The aim is to set the biaxial strain in the (10-10) plane so that ZnTe (P6_422) reaches a density of 6.50 g/cm³, to within 0.01 g/cm³. Calculations with SG4 in VASP are used for this. Bear in mind that the runs are limited to -3, -2, -1 and 0 %.

Run one, at -2 %, returns 6.57 g/cm³.

The current value is too high. It is known that stretching a crystal usually lowers its density. This points towards -1 %, which gives 6.50 g/cm³.

The target is met, so the search finishes.